This section searches 9 films that contain cadmium for an ionisation energy of 6.07 eV, with a tolerance of 0.03 eV. We compute the ionisation energy of one candidate after another with PBE+D3(BJ) in SIESTA 5.4.2. The geometries rest on PBE, with which we relax each crystal before the calculations reported here. Previous calculations provide the band gap of all candidates, and the following table summarizes them.

```
candidate         crystal structure   film  band gap (eV)
ZnCdTe2(11-20)                 P3m1  4.5 Å          2.729
Cd5Se2S3(11-20)                 R3m  4.3 Å          2.272
ZnCd2Te3(100)                 I-4m2  6.8 Å          1.672
ZnCd2Se3(100)                 I-4m2  6.4 Å          1.696
Mg2ZnCdO4(11-20)                R3m  6.2 Å          1.235
BeCdTeSe(11-20)                P3m1  6.2 Å          2.105
Zn4CdTeS4(11-20)                R3m  6.0 Å          2.118
CdSO4(100)                   Pmn2_1  6.6 Å          2.863
Zn3CdS4(11-20)                 P3m1  3.9 Å          3.081
```

Among films that contain cadmium, a larger band gap mostly goes with a higher ionisation energy, as earlier results show. The search uses this relation to choose its candidates.

A first calculation, for Zn4CdTeS4(11-20), returns 5.64 eV.

We are below the target and move to ZnCdTe2(11-20), whose band gap of 2.729 eV is larger. This gives 5.54 eV.

Contrary to the rule of thumb, ZnCdTe2(11-20) takes us further from the target. The band gap alone does not decide the outcome, and the search goes on. Since the result falls short of the target, the next candidate has a larger band gap. We take Zn3CdS4(11-20) (3.081 eV) and find 6.07 eV.

This is the crystal the search looks for, and the search ends after three runs.